We search for the biaxial strain in the (110) plane that brings the in-plane stress of BaZrO3 (cubic perovskite) to -6.225 GPa. The tolerance is 0.500 GPa. All runs use rigid-ion Morse in LAMMPS 22 Jul 2025. Calculations can be done for -1.6, -0.8, +0.8 and +1.6 % and for no other setting.

The search begins with a run at +0.8 %, which gives 2.644 GPa. The current value is too high. The next setting follows from physics, because more stretching needs more tensile stress. We choose -1.6 %. It yields -5.898 GPa. This falls within the tolerance of the target value, -6.225 GPa. The search ends after two runs.